**Surface energy of films with (010) faces that contain palladium: locating a target value**

Which of the 11 films with (010) faces that contain palladium has a surface energy of 0.7 J/m², within 0.1 J/m², is found by calculating candidates in turn with r2SCAN in VASP 6.6.1. For each candidate, the mean nearest-neighbour distance is already available from previous calculations:

| candidate | crystal structure | film | mean nearest-neighbour distance (Å) |
|---|---|---|---|
| AgAu3Pd2(010) | C2/m | 12.8 Å | 2.8004 |
| PdRuGe2(010) | Pmn2_1 | 5.8 Å | 2.4668 |
| Ag2Pd3Sn(010) | C2/m | 4.2 Å | 2.7409 |
| PdSnS(010) | Pca2_1 | 6.1 Å | 2.4286 |
| In2Pd(010) | I4/mmm | 5.5 Å | 2.8648 |
| Sr2PdO3(010) | Immm | 8.0 Å | 2.1692 |
| PdPtSi2(010) | Pmc2_1 | 12.0 Å | 2.3999 |
| NiPdSi2(010) | Pmn2_1 | 16.1 Å | 2.3362 |
| PdGe(010) | Pnma | 3.6 Å | 2.5102 |
| NiPdSiGe(010) | Pmc2_1 | 17.8 Å | 2.3594 |
| Rb2Pd3Se4(010) | Fddd | 8.3 Å | 2.6591 |

The choice is guided by earlier results for films with (010) faces that contain palladium: in these, a larger mean nearest-neighbour distance mostly comes with a lower surface energy.

For AgAu3Pd2(010), the first candidate, the calculated surface energy is 1.4 J/m².

Too high. Next is a crystal with a larger mean nearest-neighbour distance, namely In2Pd(010) (2.8648 Å), which gives 0.7 J/m².

The tolerance is met, and the search ends with this crystal.